Task: find the biaxial strain in the (0001) plane at which the band gap of ScInN2 (P3m1) reached 1.386 eV, within 0.008 eV. Calculations were run with PBE in SIESTA. We could run the calculations at -1.5, -0.75, 0, +0.75 and +1.5 %, and at no other settings.

The series began at 0 %, with a result of 1.418 eV. Since the value was too high and one run gave no direction, the next run was placed at +1.5 %. Result: 1.269 eV. With the target between the values found at 0 % and +1.5 %, the next setting chosen was +0.75 %. It gave 1.381 eV. The result lay within the tolerance, so the search stopped there. Interpolating between runs, exactly 1.386 eV would have been reached at about +0.649 %.